Which of the crystals that contain rubidium has the band gap we want

The question was which of 13 crystals that contain rubidium comes to a band gap of 1.482 eV, within 0.100 eV. I calculated the band gap one candidate at a time with PBEsol in Quantum ESPRESSO. Below is a table of the candidates with their mean atomic mass, known in advance.

| candidate | structure | mean atomic mass (u) |
|---|---|---|
| RbVCuN2 | P-4m2 | 45.6 |
| RbScS2 | R-3m | 48.6 |
| CsRbPtI6 | F-43m | 130.5 |
| RbK3Bi8 | P-4m2 | 156.2 |
| RbOs2O6 | Fd-3m | 62.4 |
| CsRbGeI3Br3 | C2 | 101.3 |
| RbYTiO4 | I4mm | 40.9 |
| Rb6CuAuO2 | P-6m2 | 80.5 |
| RbLaGe2O6 | P4/mmm | 46.6 |
| CsRbTeSe4 | Cm | 94.6 |
| Rb2AgAsO4 | P2_1/m | 52.2 |
| Rb2KAlF6 | Fm-3m | 35.1 |
| RbKNb2O6 | Amm2 | 40.6 |

Earlier results for crystals that contain rubidium show that those with a higher mean atomic mass mostly have a smaller band gap, and I used this to guide the choice.

1. My first choice was CsRbPtI6, and its band gap turned out to be 0.279 eV.
2. This was too low, which called for a lower mean atomic mass. I chose CsRbTeSe4 at 94.6 u, and the result was 0.823 eV.
3. A linear estimate from the last two results gives a mean atomic mass of roughly 51.1 u, so I took Rb2AgAsO4, the nearest of those left at 52.2 u, and got 1.451 eV.

That matches 1.482 eV, so this crystal is the one the search was after.